Which pressure gives the target mean nearest-neighbour distance for LuYZrTa (Pmm2)

The target was a mean nearest-neighbour distance of 3.0256 Å for LuYZrTa (Pmm2), with a tolerance of 0.0040 Å, and the setting to find was the pressure. All runs used PBEsol in VASP. I was limited to runs at 0, 2, 4 and 8 GPa, so no intermediate settings were tried.

The starting point was 0 GPa, and the run there gave 3.0634 Å. Since pressure usually brings the atoms closer together and the current value was too high, the next run went to 4 GPa. That run gave 3.0250 Å. The result was within the tolerance, which ended the search after two runs.